Which of 12 crystals that contain scandium has a Debye temperature of 401.72 K, within 20.00 K? We calculate the Debye temperature for one candidate at a time, with PET-OMAD-S in UPET 0.3.1. Earlier calculations give the mean nearest-neighbour distance of each candidate. The table lists them.

| candidate | structure | mean nearest-neighbour distance (Å) |
|---|---|---|
| ScIn3 | Cu3Au type | 3.1448 |
| Sc3NiPt2 | P-3m1 | 2.7432 |
| Sc3InO | Pm-3m | 2.3770 |
| Sc4InN5 | I4/mmm | 2.2146 |
| LaSc3As4 | Pm-3m | 2.8225 |
| Sc3GaO | Pm-3m | 2.3275 |
| Sc2AlGaN4 | C2/m | 2.1211 |
| YSc2AlN4 | Pm | 2.0315 |
| Sc5AlN6 | Cm | 2.0704 |
| Sc4Bi3Sb | Pm-3m | 2.9500 |
| ScAs | rock salt | 2.7060 |
| ScHf3N4 | Pm-3m | 2.2421 |

We draw on earlier results for crystals that contain scandium. In these, a larger mean nearest-neighbour distance mostly means a lower Debye temperature. That steers the choice.

First we calculate ScHf3N4. We get 556.25 K. Above the target. Next comes ScAs, with a larger mean nearest-neighbour distance of 2.7060 Å. It gives 390.72 K. This is the crystal we are looking for, so the search ends.